Finding the biaxial strain in the (0001) plane at which BaSr2Cl6 (P-6) reaches a given density

Problem: find the biaxial strain in the (0001) plane for which the density of BaSr2Cl6 (P-6) equals 3.69 g/cm³ within a tolerance of 0.01 g/cm³. Calculations use r2SCAN in VASP 6.6.1. Consider only -4.5, -3, -1.5 and 0 %, since runs at any other setting are not possible here.

At 0 %, the calculation yields 3.63 g/cm³. The current result is too low. It is known that stretching a crystal usually lowers its density. The search therefore moves to -1.5 %, which gives 3.69 g/cm³. Since this agrees with the target 3.69 g/cm³ within the tolerance, the search stops here.